Bi2Sb2Te3Se3 (Pm): biaxial strain in the (001) plane needed for a given minimum direct gap

For Bi2Sb2Te3Se3 (Pm), the question is which biaxial strain in the (001) plane gives a minimum direct gap of 0.35 eV within 0.01 eV. Each run is an r2SCAN+rVV10 calculation in VASP. All crystal structures are those relaxed with PBE+D3(BJ) before the present runs. The answer is limited to the computed settings, which are -1.5, -1, -0.5 and 0 %.

The first run, at 0 %, gives 0.29 eV. Because the first run, at the end of the range, gave too low a value, all remaining candidates lie on one side. The next is -0.5 %, with a result of 0.32 eV.

A straight line through the last two runs reaches the target at about -1.00 %. The nearest available setting, -1 %, gives 0.35 eV. The result meets the target of 0.35 eV within the tolerance. The search is complete.